# Finding the strain along [0001] under uniaxial stress at which ZrSiC2 (R3m) reaches the wanted band gap

At what strain along [0001] under uniaxial stress does the band gap of ZrSiC2 (R3m) come to 1.757 eV, within 0.004 eV? The runs below, done with HSE06@PBE in GPAW, answer this. These values were computed on structures that had already been relaxed with PBEsol. Keep in mind that we can run it at 0, +0.75, +1.5 and +2.25 %, and at no other setting.

The first run was at 0 %, with a result of 1.784 eV. The first run was at one end of the available settings, and its result came out too high. That leaves only the settings on one side, so the next run used +1.5 %, which gives 1.727 eV. The linear estimate from the two latest runs is about +0.71 %. At +0.75 %, the nearest setting available, the result was 1.755 eV. That meets the target within the tolerance, so there was no need to go further. In all, the search used three runs.